# Tuning the lattice parameter b of HfN (rock salt) by share of Hf replaced by Zr

Sought: the share of Hf replaced by Zr at which HfN (rock salt) has a lattice parameter b of 3.207 Å, within 0.003 Å. Calculated with PET-OMAD-S in UPET. Runs are possible only at the following settings: 0, 33.3, 66.7 and 100 %.

Starting at 0 % gives 3.179 Å. Run one, at the limit of the range, gave too low a value, which leaves the settings on one side. Of these, 66.7 % is next and yields 3.200 Å.

By a straight line through the last two runs, the target lies near 89 %. At 100 %, the nearest available setting, the result is 3.217 Å. No setting meets the tolerance. The target of 3.207 Å lies between the results for the neighbouring settings 66.7 % and 100 %, but neither is close enough. The closer is 66.7 %, with 3.200 Å. A straight line between the two reaches the target at about 80 %.